We search 11 crystals of space group I4/mmm for a density of 7.736 g/cm³, allowing a tolerance of 0.400 g/cm³. Each candidate is treated individually with VASP at the PBE level.

The following table gives the known mean atomic mass for all candidates.

```
candidate,mean atomic mass (u)
SrAg2B2,65.00
K2Be,29.07
RuSi4,42.68
Si2Sn5,92.82
HfW2Te2,160.27
RuW3,163.15
Li2GeN,25.13
Be3Cd2Te,63.24
ZrHf2Ge3,111.02
Li4TmGe,44.89
Bi2As,164.29
```

As earlier results for crystals of space group I4/mmm show, candidates whose mean atomic mass is higher usually have a density that is higher as well. The search is steered by this trend.

The first candidate is Li2GeN, with a calculated density of 1.923 g/cm³.

The value lies below the target. The next candidate, Si2Sn5, has a higher mean atomic mass of 92.82 u and gives 6.138 g/cm³.

A straight line through the last two results places the target at a mean atomic mass of about 118.48 u. Among the remaining candidates, ZrHf2Ge3 (111.02 u) comes closest and gives 7.703 g/cm³.

With this result, the desired crystal has been found after three runs in total.